**Search over pressure for a target change in volume per atom in SiC (zinc blende)**

For SiC (zinc blende), the pressure was sought at which the change in volume per atom equalled -3.975 % to within 0.100 %. All runs used Tersoff in LAMMPS 22 Jul 2025. Runs were restricted to 2.5, 5, 7.5 and 10 GPa.

A first calculation at 7.5 GPa returned -3.086 %. The result exceeded the target, and a single run did not show which way to go. A second run at 5 GPa gave -2.111 %. A linear estimate from the last two results put the target at about 9.8 GPa. The run was made at 10 GPa, the closest setting, and gave -4.015 %. The tolerance was met, and the search ended here.